Selecting one of the films with (110) faces that contain molybdenum by its surface energy

The search looks among 14 films with (110) faces that contain molybdenum for one with a surface energy of 3.11 J/m², within 0.06 J/m². Each candidate is calculated in turn with PET-MAD-S 1.6 in UPET. Earlier calculations give the mean nearest-neighbour distance of each candidate. The table below lists them.

```
candidate	crystal structure	film	mean nearest-neighbour distance (Å)
WMoSi3Ge(110)	P4mm	9.1 Å	2.5413
W2Mo(110)	Cmme	5.1 Å	2.5104
MoB(110)	I4_1/amd	6.6 Å	2.0082
WMo6(110)	C2/m	8.7 Å	2.5571
MoAs(110)	Pnma	8.9 Å	2.4789
Nb2WMo2(110)	C2/m	12.7 Å	2.6552
Ta3WMo2(110)	P4/mmm	6.8 Å	2.7260
MoC(110)	zinc blende	11.5 Å	1.9852
WMo(110)	CsCl type	13.5 Å	2.6847
Ta2W2Mo(110)	I4mm	4.6 Å	2.5886
W6Mo(110)	C2/m	13.0 Å	2.6511
WMo4(110)	I4/m	14.8 Å	2.6659
Nb2Mo3(110)	I4/mmm	9.0 Å	2.6599
WMoSi4(110)	Cmme	7.8 Å	2.4545
```

Earlier results for films with (110) faces that contain molybdenum suggest a rule. A larger mean nearest-neighbour distance mostly comes with a higher surface energy. Candidates were chosen with this in mind. The first calculation, for WMo4(110), gives 3.25 J/m². The result is above the target. So the next candidate has a smaller mean nearest-neighbour distance: Ta2W2Mo(110), at 2.5886 Å. It gives 3.07 J/m². This crystal is therefore the one sought.